This section describes a search among 10 crystals with the zinc-blende structure for a transverse speed of sound of 2.69 km/s, allowing 0.20 km/s. Candidates are calculated one at a time with optB88-vdW in CP2K. As a guide, the following table lists the known mean atomic mass of each candidate.

```
candidate	mean atomic mass (u)
SnC	65.4
AlP	29.0
GaP	50.3
GaN	41.9
BP	20.9
SiC	20.0
GaAs	72.3
ZnS	48.7
TiC	29.9
SiGe	50.4
```

We know from earlier results that, within crystals with the zinc-blende structure, a higher mean atomic mass usually comes with a lower transverse speed of sound, and we let this guide the choice. Starting with GaN, we obtain a transverse speed of sound of 4.15 km/s. Since the value is too high, we choose GaP, which has a higher mean atomic mass of 50.3 u. The calculation yields 3.55 km/s. If the value changed linearly with the mean atomic mass, the target would lie at about 62.3 u. Of the candidates still open, SnC (65.4 u) is the closest, and it gives 3.70 km/s. Here the rule of thumb fails, since SnC lies further from the target than before. Other factors besides the mean atomic mass play a part, and the search continues. We are above the target, so a crystal with a higher mean atomic mass comes next. For GaAs, with 72.3 u, the value is 2.75 km/s. This is close enough to the target of 2.69 km/s, so this is the crystal we set out to find.